For AlAsO3 (R3m), where does the change in volume per atom hit -4.791 %, to within 0.200 %, as we vary the pressure? We find out with PBE in VASP. Now, runs can be done at 1.5, 3, 4.5 and 6 GPa, but not at any other setting.

Our opening run at 1.5 GPa yields -1.490 %.

The first run lay at the limit of the available settings, and its value is too high. Of the settings left, 4.5 GPa is taken next. The result is -4.125 %.

That moved the right way but not far enough, so we go further, to 6 GPa, and get -5.306 %.

So 4.5 GPa and 6 GPa sit next to each other in the list of settings, and the target, -4.791 %, falls between their results, yet neither is close enough. The best we can do is 6 GPa, which gives -5.306 %. Drawing a straight line between the two results, the target would be reached at about 5.3 GPa.